### Searching over biaxial strain in the (0001) plane for a target band gap in GaInSeS (P-6m2)

The task is to find the biaxial strain in the (0001) plane at which GaInSeS (P-6m2) has a band gap of 1.62 eV. A result within 0.03 eV counts. We use HSE06@PBE in GPAW 26.7.0. All structures had already been relaxed with PBE+D3(BJ). The calculations here used those structures. Our choice is limited to -1.5, -0.75, 0, +0.75 and +1.5 %. Any other setting is outside what we can compute.

We begin with a run at 0 %. It returns 1.28 eV. We are too low, and one point says nothing about the slope. Next we run at +0.75 %, and get 1.12 eV. From a straight line through the last two results, we expect the target near −1.59 %. The nearest setting on offer is −1.5 %. There we get 1.61 eV. This is close enough to the target of 1.62 eV. We stop here.